To find the thickness of a film with (10-10) faces at which NbMoAs2 (P-3m1) has a density of states near the Fermi level of 0.55 states/eV per atom, within 0.01 states/eV per atom, a series of PBE calculations was run in the unnamed code. Runs can be performed at 5.8, 8.6, 11.5 and 14.4 Å, and at no settings in between.

The search begins at 8.6 Å, with a result of 0.80 states/eV per atom. This is too high, and a single run does not show which direction to go, so a second run is made at 5.8 Å. It gives 0.95 states/eV per atom. The last step went the wrong way, so the next run is at 11.5 Å, on the other side. It gives 0.58 states/eV per atom. Moving on in the same direction, the next run at 14.4 Å yields 0.55 states/eV per atom, as the previous step was not large enough. Since this falls within the tolerance, the search is finished.